Solving for biaxial strain in the (110) plane at a prescribed minimum direct gap of SiC (zinc blende)

The biaxial strain in the (110) plane is sought at which the minimum direct gap of SiC (zinc blende) comes to 4.075 eV, within 0.030 eV. The minimum direct gap is calculated with RPBE in VASP. Given: calculations can be carried out at 0, +1.5, +3 and +4.5 % and at no intermediate or further setting.

First run, at 0 %: 4.514 eV.

Since the first run already sat at an end of the range and came out too high, every remaining candidate lies on one side of it. Next: +3 %. Result: 4.088 eV. The target is 4.075 eV, and this result is within the tolerance. Total: two runs.